# Locating the share of As replaced by P at which GaAs (zinc blende) reaches a target Young's modulus

Using VASP with PBE, we locate the share of As replaced by P at which GaAs (zinc blende) reaches a Young's modulus of 112.2 GPa to within 1.0 GPa. The available settings are limited to 0, 25, 50, 75 and 100 %.

The search begins at 0 %, which gives 99.1 GPa. Since the first run starts from the edge of the range and gives too low a value, the search can only move one way. The run with 25 % follows and gives 105.9 GPa. From a straight line through the two most recent runs, the target lies at roughly 48 %. At 50 %, the closest available setting, we find 112.0 GPa. The search therefore ends after three runs, since the result falls within the tolerance.